There are 10 crystals of space group R-3 to choose from, and the aim is a band gap of 2.254 eV, within 0.200 eV. Each candidate's band gap is computed separately at the PBE0@PBE level in GPAW. The calculations start from structures that had been relaxed with PBEsol.

For each candidate, the mean atomic mass is available beforehand, as shown below.

| candidate | mean atomic mass (u) |
|---|---|
| Li8SnO6 | 18.0 |
| ZnSiO3 | 28.3 |
| Li8PbO6 | 23.9 |
| Li8GeO6 | 14.9 |
| Na2MoSnO6 | 35.7 |
| LiBiCl6 | 53.6 |
| Li8HfO6 | 22.0 |
| Li8ZrO6 | 16.2 |
| SeICl | 80.4 |
| SnSiO3 | 39.0 |

Earlier results for crystals of space group R-3 show that those with a higher mean atomic mass mostly have a smaller band gap, and this guides the choice of candidate.

The first candidate is Li8GeO6, whose band gap comes out at 6.707 eV. The value lies above the target, and LiBiCl6, whose mean atomic mass of 53.6 u is higher, is tried next. The result is 2.449 eV. This crystal therefore meets the requirement, and the search is complete.